Here we look for a share of P replaced by As that brings the density of B2PN (P3m1) to 3.1 g/cm³. The tolerance is 0.1 g/cm³. The runs use PBE in Quantum ESPRESSO. Pick from 0, 33.3, 66.7 and 100 %. Those are the only settings we can run.

The first try is at 100 %, and it gives 4.6 g/cm³.
Since the first setting was at the end of the list and gave a value that is too high, the remaining settings all lie on one side. We take 33.3 %. The result is 3.7 g/cm³.
Good direction, but we need more. At 0 % the result is 3.1 g/cm³.
This is close enough to the target of 3.1 g/cm³, and we stop after three runs.